## Selection of films with (100) faces that contain phosphorus by work function

For 15 films with (100) faces that contain phosphorus, the work function is calculated successively with PBEsol in VASP until one is found with a value of 4.82 eV, within 0.07 eV.

Previous calculations have established the mean nearest-neighbour distance of each candidate, and these values are summarized in the table.

```
candidate,crystal structure,film,mean nearest-neighbour distance (Å)
CoP(100),Pnma,12.5 Å,2.174
Ru2AsP(100),Pmn2_1,6.4 Å,2.315
WP(100),–,"8 Å, P at the surface",2.434
CaNi2P2(100),I4/mmm,5.8 Å,2.337
In3AsPN(100),Imm2,6.0 Å,2.366
CaNiAgP2(100),I-4m2,4.0 Å,2.409
Sr2SnBiP2(100),–,"9 Å, Bi at the surface",2.650
FeCo2WP2(100),Pmn2_1,7.2 Å,2.229
W3SbP2(100),–,"8 Å, Sb at the surface",2.511
Bi3As2P(100),–,"11 Å, P at the surface",2.664
GaRu2P(100),P2_1,14.1 Å,2.327
SrSnP(100),P4/nmm,8.6 Å,2.622
Nb2AsP(100),Imm2,6.7 Å,2.468
CrMoP4(100),–,"7 Å, Mo at the surface",2.342
Sr2CdSnP2(100),–,"9 Å, Cd at the surface",2.593
```

For films with (100) faces that contain phosphorus, the work function has been found in most cases to decrease as the mean nearest-neighbour distance increases, which informs the selection of the next candidate.

The first candidate is CaNi2P2(100), and its work function comes out at 3.94 eV.

As the result is too low, CoP(100) is chosen next, its mean nearest-neighbour distance of 2.174 Å being smaller. It produces 5.18 eV.

The last two results, taken along a straight line, suggest a mean nearest-neighbour distance near 2.221 Å. Among those not yet calculated, FeCo2WP2(100) comes closest at 2.229 Å. Its result is 4.87 eV.

The result matches the target of 4.82 eV, so this crystal is the one sought, found after three runs.